### Searching single layers that contain bromine for a wanted minimum direct gap

Here we search among 10 single layers that contain bromine for one with a minimum direct gap of 1.4 eV, within 0.1 eV. Each candidate is calculated in turn with r2SCAN in the unnamed code.

The following table summarises what earlier calculations tell us about the mean nearest-neighbour distance of each candidate.

| candidate | mean nearest-neighbour distance (Å) |
|---|---|
| IrBr3 | 2.4979 |
| VBiBr2N2 | 2.2018 |
| MgHgBr4 | 2.7221 |
| MgZnBr4 | 2.6380 |
| MgCdBr4 | 2.7107 |
| CdBr2 | 2.7936 |
| Sn2BrN | 2.3678 |
| Pb2BrN | 2.4464 |
| MoTe4Br | 2.7567 |
| Co2Br3Cl3 | 2.3074 |

To choose the next candidate, we rely on a trend seen in earlier results for single layers that contain bromine: a larger mean nearest-neighbour distance mostly comes with a larger minimum direct gap. The first candidate is Sn2BrN, and its minimum direct gap comes out as 0.9 eV. Since this falls short, the next candidate should have a larger mean nearest-neighbour distance. We take IrBr3, with 2.4979 Å, and get 2.1 eV. Going by a linear estimate through the last two results, the target lies at a mean nearest-neighbour distance near 2.4220 Å. Among the remaining crystals, Pb2BrN is closest with 2.4464 Å, and it gives 1.4 eV. This is the crystal we were looking for, and the search ends here.